**A crystal with a chosen electron affinity from among sheets that contain arsenic**

Using VASP 6.6.1 with rev-vdW-DF2, we calculate the electron affinity of 10 sheets that contain arsenic, one at a time, until one reaches 4.20 eV within 0.05 eV. The table below lists the band gap for every candidate, taken from earlier calculations.

| candidate | form | band gap (eV) |
|---|---|---|
| TiZnAs2S8 | 2 layers | 0.3 |
| GeAs | 2 layers | 0.7 |
| SbAsO4 | 2 layers | 3.2 |
| CoAs2PCl2 | 2 layers | 0.2 |
| BAs | single layer | 0.8 |
| AsPO4 | 2 layers | 4.0 |
| SnAsSe3 | single layer | 0.6 |
| AsN | 3 layers | 1.5 |
| Ti2Tl2AsPSe10 | single layer | 0.9 |
| As3H5O10 | 2 layers | 3.2 |

Among sheets that contain arsenic, a larger band gap has mostly gone with a smaller electron affinity in earlier results. We use this to pick candidates. The first candidate is CoAs2PCl2, with an electron affinity of 4.98 eV. The result is above the target. Next is AsN, with a larger band gap of 1.5 eV, giving 3.66 eV. Fitting a straight line to the last two results gives a band gap near 1.0 eV. Running Ti2Tl2AsPSe10, at 0.9 eV, yields 4.92 eV. We stop the search after three runs. Our results indicate a band gap in the range from 0.9 eV to 1.5 eV for the wanted crystal, aiming at 4.20 eV. None of the candidates not yet tried falls within this window. AsN's result, 3.66 eV, came closest.